For Al2SnO5 (P-1), the biaxial strain in the (001) plane that gives a minimum direct gap of 2.44 eV, within 0.01 eV, is sought with PBE calculations in GPAW. Only the settings -1.6, -0.8, 0, +0.8 and +1.6 % are available for runs.

The search starts at 0 % and gets 2.35 eV.

One run cannot tell which way raises the value. A run at -1.6 % gives 2.44 eV. The result lies within tolerance, and the search is complete after two runs.